The question here is which share of Se replaced by S brings the mean nearest-neighbour distance of Sb4Te3Se3 (C2/m) to 2.8211 Å within 0.0050 Å. It is answered with PBEsol calculations in VASP. The choice is limited to 0, 33.3, 66.7 and 100 %, because runs were possible only at these settings.

The search begins at 33.3 %, and the result there is 2.8740 Å.
This is too high, and one run does not show which way to go, so a second run is made at 0 %. It gives 2.8853 Å.
The last step led away from the target. Switching to the other side at 66.7 % gives 2.8244 Å.
This is within the tolerance, so the search ended after three runs.